Target: a volume per atom of 23.401 Å³ for Al4In3As4P3 (R3m), within 0.050 Å³. The setting varied is biaxial strain in the (0001) plane, and each run uses PBEsol in VASP. The choice of setting is confined to -1.6, -0.8, 0, +0.8 and +1.6 %.

Starting at 0 % gives 23.966 Å³. Current value: too high. As stretching a crystal usually gives it more volume, the search turns to -1.6 %, which returns 23.422 Å³. The result is close enough to the target, and no further runs are needed.